**Which pressure gives Na2S (antifluorite) the volume per atom we want?**

At which pressure does the volume per atom of Na2S (antifluorite) reach 21.156 Å³, within 0.200 Å³? We answer this with PBEsol calculations in ABINIT 10.8.3. You can only run the calculation at the following settings: 0, 1.5, 3 and 6 GPa.

We start at 0 GPa and get 23.068 Å³. So far the value is too high. Since pressure lowers the volume per atom, the next run uses 1.5 GPa, which gives 22.056 Å³. A linear estimate based on the last two runs points to about 2.8 GPa. We take the nearest available setting, 3 GPa, which gives 21.219 Å³. That meets the target of 21.156 Å³ within the tolerance, and the search ends.